The transverse speed of sound as a search criterion across crystals that contain mercury

We search 10 crystals that contain mercury for a transverse speed of sound of 2.2 km/s. The tolerance is 0.1 km/s. Candidates are calculated one after the other with Stillinger-Weber in LAMMPS.

The volume per atom of the candidates, from earlier calculations, is listed below.

```
candidate    structure  volume per atom (Å³)
HgS           wurtzite                25.128
ZnCd2HgS4           Cm                23.582
CdHg4S5           Imm2                25.071
Zn5HgTe5S         P3m1                27.506
HgZnTe2          P-4m2                30.919
Zn4Hg4Se3S5         Cm                23.528
Zn3Hg2SeS4         R3m                22.426
CdHg2Se2S         Imm2                26.973
Zn7HgTe7Se          Pm                28.213
Hg4TeSe3          P3m1                29.465
```

The choice follows a trend from earlier results for crystals that contain mercury: where the volume per atom is larger, the transverse speed of sound is mostly lower.

We start with CdHg2Se2S. It gives 1.8 km/s.

Below the target, the search moves to a smaller volume per atom and takes Zn4Hg4Se3S5 (23.528 Å³). This gives 2.0 km/s.

Since this is too low, a crystal with a smaller volume per atom is taken next: Zn3Hg2SeS4, with a volume per atom of 22.426 Å³, which gives 2.2 km/s.

This crystal is the one sought, and the search stops.